Using PET-MAD-S 1.6 as run in UPET 0.3.1, calculations are performed for AgInTe2 (I-42d) at several values of the pressure until its volume per atom lies within 0.070 Å³ of 33.223 Å³. For this question, the available settings are 0, 0.5, 1, 1.5 and 2 GPa. Runs at any setting in between cannot be made.

Starting at 0 GPa, the calculation returns 34.048 Å³. So far the value is too high. Since pressure lowers the volume per atom, the next setting should lie on the side that corrects this, and 1 GPa was chosen. It gave 33.260 Å³. This is close enough to the target to end the search, which took two runs in total.